Search over 9 crystals of space group P3 that contain oxygen for a band gap of 6.84 eV within 0.10 eV. Method: HSE06@PBE in GPAW, one candidate per run. Structures: relaxed with PBEsol before these calculations. Already available for all candidates is the mean atomic mass:

```
candidate	mean atomic mass (u)
MgZn4CdO6	41
HfSi3O8	33
SiGeSn2O8	39
HfSiGe2O8	40
SiGePb2O8	54
CsRbSn2Pb2O7	76
Hf3GeO8	61
Zr2SiGeO8	34
KNaTeO3	40
```

Earlier results for crystals of space group P3 that contain oxygen show that those with a higher mean atomic mass mostly have a smaller band gap. This guides the choice.

1. The first run, for Hf3GeO8, gives 6.20 eV.
2. Too low, hence SiGePb2O8, with mean atomic mass 54 u, which is lower. It gives 2.96 eV.
3. The result for SiGePb2O8 moved away from the target, against the rule of thumb, so mean atomic mass is not all that counts. The search continues. As the result falls short of the target, the next candidate should have a lower mean atomic mass. HfSi3O8, with 33 u, yields 6.77 eV.

This matches 6.84 eV within the tolerance, so this crystal is the one looked for.